Finding the biaxial strain in the (001) plane at which CdTe (zinc blende) attains a chosen volume per atom

The aim here is to find at which biaxial strain in the (001) plane the volume per atom of CdTe (zinc blende) comes to 34.383 Å³, within 0.020 Å³. I answer this with bond-order calculations in LAMMPS 22 Jul 2025. Calculations can be carried out only at the following settings: -0.5, 0, +0.5 and +1 %.

I started the search at -0.5 %, which gave 33.940 Å³.

The value obtained so far was too low. Since stretching a crystal usually gives it more volume, I chose +0.5 % as the next setting, which gave 34.235 Å³.

A linear estimate from the last two runs places the target near +1.00 %. I therefore ran at +1 %, the closest setting available, and obtained 34.379 Å³.

This is close enough to 34.383 Å³ to fall within the tolerance, so no further runs were needed.